# Finding the share of Si replaced by As that gives Ti3NbSi8 (Amm2) a chosen density of states near the Fermi level

The goal is the share of Si replaced by As at which Ti3NbSi8 (Amm2) has a density of states near the Fermi level of 0.364 states/eV per atom, to within 0.005 states/eV per atom. Each run uses PBEsol in VASP 6.6.1. Runs are possible only at 0, 3.12, 6.25 and 12.5 %.

The first setting tried is 0 %. It yields 0.334 states/eV per atom. The value from the first run is too low. That run used an extreme setting, so every remaining setting lies on one side. We try 6.25 % next and get 0.397 states/eV per atom. The linear estimate from the last two runs is about 3.0 %. We take 3.12 %, the nearest available, and obtain 0.364 states/eV per atom. This meets the target, 0.364 states/eV per atom, within the tolerance. The search took three runs.